The aim is to find the biaxial strain in the (001) plane at which the mean nearest-neighbour distance of Si3N4 (I-43d) reaches 1.770 Å, within 0.001 Å. This is determined by a series of PBE calculations in VASP 6.6.1. Within this study, a crystal can be evaluated at 0, +1, +2 and +3 % only.

A first calculation is made at 0 % and returns 1.756 Å. The result up to this point is too low. Given that stretching a crystal usually moves its atoms apart, the setting +2 % is examined next. It gives 1.765 Å.

A straight line through the last two results reaches the target at about +3.1 %. The nearest available setting, +3 %, gives 1.770 Å. This is within the tolerance around the target, and no further runs are needed. The search required three runs in total.